The aim was to identify, among 14 crystals that contain silicon, a crystal whose band gap is 3.355 eV to within 0.200 eV, with each candidate calculated in turn by HSE06@PBE in GPAW 26.7.0. Prior to these calculations, all structures were relaxed with PBEsol. The mean atomic mass of each candidate, which was already known, is listed in the following table.

| candidate | structure | mean atomic mass (u) |
|---|---|---|
| Si6GeC5 | R3 | 25.10 |
| ZrHfSi2O8 | I-4m2 | 37.82 |
| SiGeSn2O8 | I-4 | 38.84 |
| Si2Ge3SnN8 | C2 | 36.06 |
| Si2GeSn3N8 | C2 | 42.64 |
| SiGe | C2/c | 50.36 |
| SiO2 | Cmce | 20.03 |
| Si3Ge5 | Pm | 55.93 |
| SiGe3Sn2N8 | Cm | 42.53 |
| Si3CO8 | P3m1 | 18.69 |
| ZnCdSi2S6 | R3 | 42.63 |
| Si7SnC8 | Pm | 25.71 |
| SiC2O6 | C2 | 16.46 |
| Hf4SiGeSn2O16 | P-4m2 | 54.50 |

The choice among the candidates is guided by earlier results for crystals that contain silicon, in which a higher mean atomic mass mostly came with a smaller band gap.

1. The first candidate is SiGe, with a calculated band gap of 1.048 eV.
2. With the result below the target, we turned to SiGeSn2O8, whose mean atomic mass of 38.84 u is lower, and found 3.389 eV.

Since this lies within the tolerance, this crystal is the one that was looked for, and two runs were needed in all.